Searching crystals of four elements for a chosen formation energy

Here are 12 crystals of four elements. We want one whose formation energy comes to -2.062 eV/atom, within 0.100 eV/atom. Candidates are calculated one after another with PBEsol in SIESTA.

Each candidate comes with a known mean atomic mass:

| candidate | structure | mean atomic mass (u) |
|---|---|---|
| Li2VMn3O8 | R-3m | 25.5 |
| LuScTa2Se8 | Cm | 101.1 |
| Pt3Sn2IN | R3m | 137.7 |
| Sr2TaGaO6 | P4/mcc | 52.2 |
| Nb3AgPtW3 | Pmmm | 141.6 |
| AlGaInSb3 | Cm | 96.1 |
| VWSi3Ge | Amm2 | 65.3 |
| Si10GeSn4C | Cm | 52.5 |
| TaSnTe2S2 | Imm2 | 103.2 |
| Cr2RuMoN4 | Pmm2 | 44.6 |
| Cs4NiPtH4 | P4/mmm | 78.9 |
| Na2TaNbO6 | Pmm2 | 41.6 |

In earlier results for crystals of four elements, those with a higher mean atomic mass mostly had a higher formation energy. This rule shapes which candidate comes next.

The first calculation is for Pt3Sn2IN. It yields 0.008 eV/atom.

This is above the target. A candidate with a lower mean atomic mass should help, and VWSi3Ge has one, at 65.3 u. Its result is -0.374 eV/atom.

The result is too high. The next pick is Li2VMn3O8, with a lower mean atomic mass of 25.5 u. It returns -2.083 eV/atom.

This crystal is the one the search was looking for.